The Fermi velocity of 15 crystals that contain iron is calculated one candidate after another with revPBE in SIESTA, until one is within 0.06 ×10⁵ m/s of 3.47 ×10⁵ m/s. Structural relaxation had been carried out beforehand with PBEsol. For all candidates the mean atomic mass is known in advance. The values are:

```
candidate   structure  mean atomic mass (u)
Fe3Pt      Cu3Au type                  90.7
FeCoNi           I4mm                  57.8
FePd3      Cu3Au type                  93.8
FeNi          WC type                  57.3
FePd          WC type                  81.1
Fe2CoPd        P4/mmm                  69.3
FeNi3          I4/mmm                  58.0
MnFe3          P4/mmm                  55.6
FeRu2Sn       Heusler                  94.2
FeCoO2         P4/mmm                  36.7
Fe3Co          P4/mmm                  56.6
FeRu2Pb       Heusler                 116.3
FeCo          WC type                  57.4
Fe2NiSi         F-43m                  49.6
VFeRu2        Heusler                  77.2
```

For crystals that contain iron, earlier results indicate that the Fermi velocity is mostly higher when the mean atomic mass is higher. This rule guided the next choice.

MnFe3 is calculated first. Its Fermi velocity is 2.58 ×10⁵ m/s. The value is below the target, and FePd, with a higher mean atomic mass of 81.1 u, is tried next. It gives 3.50 ×10⁵ m/s. The result matches the target of 3.47 ×10⁵ m/s, so this is the crystal sought. The search took two runs.